For BiBr3 (P6_322), we look for the biaxial strain in the (0001) plane at which the mean nearest-neighbour distance comes to 2.822 Å, within 0.001 Å. Each run is a calculation with LDA in VASP. Calculations are available only at the following settings: -4.5, -3, -1.5 and 0 %.

We start at -1.5 % and obtain 2.836 Å. The value so far is too high. Since stretching a crystal usually moves its atoms apart, the next setting should lie on the side this indicates, so we try -4.5 %. It gives 2.822 Å. That is close enough to 2.822 Å, and the search stops after two runs.